At which biaxial strain in its plane does the mean nearest-neighbour distance of Sn3PbSe2S2 (single layer) come to 2.6856 Å, within 0.0007 Å? This is determined by calculations with PET-OMat-S in UPET. Only 0, +1.5, +3 and +4.5 % are available as settings for the runs.

At +4.5 %, the first calculation yields 2.6757 Å. With +1.5 %, the next run gives 2.6854 Å. This follows from the first run, which used the outermost setting and returned a value that was too low, so only one side of the range was left to search. The search ends here, since the result is close enough to the target. Total: two runs.